## Matching a wanted linear thermal expansion coefficient at 300 K for SrCl2 (fluorite) by adjusting the share of Sr replaced by Ba

Find the share of Sr replaced by Ba for which the linear thermal expansion coefficient at 300 K of SrCl2 (fluorite) is 21.73 ×10⁻⁶/K, to within 0.09 ×10⁻⁶/K. The linear thermal expansion coefficient at 300 K comes from PBEsol calculations in Quantum ESPRESSO. The available settings are 0, 25, 50 and 75 %. There are no runs at any other setting.

We start at 0 %. That gives 23.57 ×10⁻⁶/K. We started at one end of the settings and landed too high. So the search continues on the only side left, with 50 %, giving 22.65 ×10⁻⁶/K. Right direction, too short a step. So we go on to 75 %, which gives 21.74 ×10⁻⁶/K. That is close enough to 21.73 ×10⁻⁶/K, within the tolerance, so the search ends after three runs.